Adjusting biaxial strain in the (0001) plane to reach a chosen elastic constant C13 in MgZnO2 (R-3m)

Goal for MgZnO2 (R-3m): find the biaxial strain in the (0001) plane that gives an elastic constant C13 of 90.81 GPa, to within 1.00 GPa. Runs are done in Quantum ESPRESSO at the PBEsol level. Runs can be done only at 0, +1.5, +3 and +4.5 %.

Run 1, at 0 %, yields 98.82 GPa. With the first run at the end of the range and the result too high, the search can only go one way. +3 % comes next and gives 82.67 GPa. On a linear estimate the target lies at about +1.5 %. The closest setting that can be run is +1.5 %: 90.28 GPa. That is within the tolerance of the target, so the search stops here.